Calculations with PBEsol in Quantum ESPRESSO are used to search 9 sheets that contain chlorine for one whose work function comes to 6.104 eV, allowing a deviation of 0.070 eV, with one candidate calculated at a time. As a starting point, the table below collects the mean nearest-neighbour distance of each candidate, as obtained in earlier calculations.

```
candidate,mean nearest-neighbour distance (Å)
FeRuCl6,2.33
FeCl2,2.42
CoCl2,2.38
VCrCl6,2.33
Sc4CCl4O,2.37
VFeCl6,2.33
VCl3,2.35
CoRuCl6,2.24
ZrCl,2.61
```

Earlier results for sheets that contain chlorine show that those with a larger mean nearest-neighbour distance mostly have a smaller work function, and this trend guides the choice of candidates.

1. The search begins with ZrCl, whose work function comes out as 3.851 eV.
2. This falls short of the target, and the search therefore turns to a crystal with a smaller mean nearest-neighbour distance, namely FeRuCl6 (2.33 Å). Its result is 6.107 eV.

The search therefore ends with this crystal, which matches the target of 6.104 eV after two runs.